The aim is to find the biaxial strain in the (001) plane at which the volume per atom of ZrHfMo2N4 (Pmm2) reaches 11.015 Å³, to within 0.030 Å³. The volume per atom is calculated with r2SCAN in VASP. Calculations are available only at the following settings: -2, -1, 0, +1 and +2 %.

A first calculation at 0 % gives 10.855 Å³. As the result to date is too low, and because stretching a crystal usually gives it more volume, the search moves to +1 %. This gives 11.003 Å³. That is close enough to 11.015 Å³, and no further runs are made. In total two runs were needed.